## The change in volume per atom of ruthenium-doped crystals that contain oxygen: looking for a match

Which of 9 ruthenium-doped crystals that contain oxygen has a change in volume per atom of −1.58 %, within 0.10 %? The change in volume per atom is calculated with HSE06 in the unnamed code, one candidate at a time. Each candidate's distance to the site's neighbours is known from earlier work of this kind and is shown in the following table.

\begin{tabular}{lrrr}
\hline
candidate & crystal structure & defect & mean distance to neighbours (Å) \\
\hline
HfSiO4 & I4\_1/amd & Ru-doped, cell of 48 atoms & 1.84 \\
Al2O3 & R-3c & Ru-doped, cell of 70 atoms & 2.02 \\
Ta2O5 & Cmmm & Ru-doped, cell of 28 atoms & 1.93 \\
ZrO2 & P4\_2/nmc & Ru-doped, cell of 48 atoms & 1.95 \\
IrO2 & P4\_2/mnm & Ru-doped, cell of 24 atoms & 1.96 \\
KNbO3 & Amm2 & Ru-doped, cell of 40 atoms & 1.97 \\
LiLa2FeO6 & R-3 & Ru-doped, cell of 40 atoms & 1.92 \\
SnO2 & P4\_2/mnm & Ru-doped, cell of 24 atoms & 2.00 \\
LiNbO3 & R-3 & Ru-doped, cell of 40 atoms & 1.95 \\
\hline
\end{tabular}

For ruthenium-doped crystals that contain oxygen, earlier work suggests a general tendency: where the distance to the site's neighbours is larger, the change in volume per atom is mostly smaller. The search makes use of this.

Calculated first, Ru-doped ZrO2 has a change in volume per atom of 1.38 %.

The result exceeds the target, and the search turns to a larger distance to the site's neighbours. The choice is Ru-doped SnO2, at 2.00 Å, which yields −1.58 %.

Ru-doped SnO2 meets the target with −1.58 %, after two runs.